Which of 12 crystals of three elements has a maximum zone-centre phonon frequency without LO shift of 157 cm⁻¹, within 20 cm⁻¹? The maximum zone-centre phonon frequency without LO shift is calculated for one candidate at a time with SevenNet-0 in SevenNet.

The table below gives the bulk modulus of each candidate, taken from earlier calculations.

| candidate | bulk modulus (GPa) |
|---|---|
| Al4GaP5 (I-4) | 82.29 |
| Al3SbAs2 (I-4m2) | 60.16 |
| ScIn3O6 (R3) | 155.60 |
| ZrMoN2 (P4/nmm) | 240.65 |
| TiNbN2 (P-6m2) | 319.92 |
| In2TeSe (P4/mmm) | 43.03 |
| Ni3RuSi4 (Pm) | 167.40 |
| MnCdS2 (I-42d) | 53.50 |
| Ta2NbP3 (Amm2) | 176.37 |
| TiSn3Te8 (R-3m) | 11.63 |
| MgCoTe4 (P2_1/c) | 55.27 |
| MnFe3Ni12 (P4/mmm) | 176.12 |

Among crystals of three elements, those with a higher bulk modulus mostly have a higher maximum zone-centre phonon frequency without LO shift. Earlier results show this. The search uses it.

1. First comes MnCdS2, with a maximum zone-centre phonon frequency without LO shift of 277 cm⁻¹.
2. The value is too high. So the next pick is TiSn3Te8, whose bulk modulus is lower, at 11.63 GPa. It gives 161 cm⁻¹.

This is the crystal that was sought. The search ends.